This example searches 12 crystals of the Cu3Au type for a shear modulus of 24.80 GPa, within 4.00 GPa. Using VASP 6.6.1 with PBEsol, we calculate the candidates one by one.

The following table shows the mean nearest-neighbour distance of the candidates, as found in earlier calculations.

```
candidate,mean nearest-neighbour distance (Å)
LuPt3,2.837
Co3Pt,2.549
ScRh3,2.738
ZrPd3,2.806
TiIr3,2.711
CdPt3,2.815
Ag3Sb,2.970
Cd3Ni,2.896
Co3Ni,2.448
Co3Pd,2.539
CuAu3,2.809
Ni3Sb,2.603
```

In earlier results for crystals of the Cu3Au type, the mean nearest-neighbour distance and the shear modulus have mostly moved in opposite directions, so that a larger mean nearest-neighbour distance usually means a lower shear modulus. We follow this pattern when choosing the next candidate.

The search starts with ZrPd3, which gives 90.14 GPa. This is too high, so a crystal with a larger mean nearest-neighbour distance comes next: Cd3Ni, with 2.896 Å. It gives 30.76 GPa. This is above the target. A larger mean nearest-neighbour distance should help. Ag3Sb has a mean nearest-neighbour distance of 2.970 Å, and its result is 25.87 GPa. Since the result lies within the tolerance of the target, this is the crystal we were searching for.